This search runs through 11 crystals of space group Cm that contain phosphorus one by one. It stops at a formation energy of -0.1528 eV/atom, within 0.0200 eV/atom. All calculations use MACE-MPA-0 in MACE.

Known values of the volume per atom, from earlier calculations, are as follows:

| candidate | volume per atom (Å³) |
|---|---|
| Al4Ga2InAs6P | 23.850 |
| Nb2AsP3 | 16.445 |
| Ga4SbAs2P | 24.333 |
| Al4Ga2As5P | 23.128 |
| Ga3InSb2AsP | 27.295 |
| Al5InAs5P | 23.739 |
| Al4GaIn2As6P | 24.598 |
| Ta4AsP3 | 15.974 |
| Al3In2As4P | 25.010 |
| GaIn5As5P | 28.198 |
| Ga2In2Sb3P | 30.409 |

Among crystals of space group Cm that contain phosphorus, a larger volume per atom mostly goes with a higher formation energy. Earlier results show this. The choice of candidate follows it.

Candidate one is Al5InAs5P. Result: -0.4463 eV/atom. That is too low. The next candidate has a larger volume per atom: Ga2In2Sb3P, at 30.409 Å³. It gives -0.1439 eV/atom. This is the crystal sought. The search ends after two runs.